The target is a band gap of 6.6 eV, within 0.1 eV, among 8 crystals that contain aluminium. Calculations with r2SCAN+D3(BJ) in VASP were done for one candidate at a time. The crystal structures had already been relaxed with PBE before these calculations were done.

The table below gives the mean atomic mass of every candidate, which was known beforehand.

| candidate | structure | mean atomic mass (u) |
|---|---|---|
| Al4GaSb5 | I-4 | 79 |
| Al2O3 | R-3c | 20 |
| Al3GaSb4 | P3m1 | 80 |
| Al3Ga3Bi2Sb3As | Cm | 96 |
| AlGaIn2N4 | Cm | 48 |
| AlGa3InSb5 | Imm2 | 96 |
| AlGaIn2Sb4 | P3m1 | 102 |
| InAlN2 | P4/mmm | 42 |

Among crystals that contain aluminium, previous results show that the band gap is mostly smaller where the mean atomic mass is higher, so the choice was guided by the mean atomic mass.

The search started with Al4GaSb5, giving a band gap of 1.3 eV. Since the result is too low, I moved to Al2O3, whose mean atomic mass is lower at 20 u, and this gives 6.7 eV. This lies close enough to the target of 6.6 eV, so the search ended with this crystal after two runs.